To find which of 10 films that contain oxygen came to a surface energy of 1.87 J/m², within 0.05 J/m², candidates were calculated singly in GPAW 26.7.0 with PBE.

The mean nearest-neighbour distance of each candidate, known from earlier calculations, was as follows.

| candidate | crystal structure | film | mean nearest-neighbour distance (Å) |
|---|---|---|---|
| Mg4CdO5(010) | Immm | 8.8 Å | 2.1431 |
| Al2O3(110) | C2/m | 11.4 Å | 1.7806 |
| Cd2SnO4(010) | Pbam | 15.2 Å | 2.1277 |
| SiGeO4(001) | P2_1 | 7.1 Å | 1.6489 |
| Ba2SO(11-20) | P3m1 | 6.9 Å | 2.6045 |
| AlAuO2(10-10) | P6_3/mmc | 10.2 Å | 1.9642 |
| RbClO3(11-20) | R3m | 12.1 Å | 1.8124 |
| Zn3SO2(100) | Imm2 | 3.5 Å | 1.9538 |
| MgGeO3(001) | C2/c | 10.3 Å | 1.8178 |
| Sr2TiSnO6(100) | I4/m | 11.3 Å | 2.0606 |

The choice of candidates followed earlier results for films that contain oxygen, in which a larger mean nearest-neighbour distance mostly came with a lower surface energy. The first candidate was Ba2SO(11-20), whose surface energy came out as 0.22 J/m². The result was too low, so a crystal with a smaller mean nearest-neighbour distance was taken next: Al2O3(110), whose mean nearest-neighbour distance is 1.7806 Å. It gave 1.86 J/m². This was the crystal sought, and the search ended after two runs.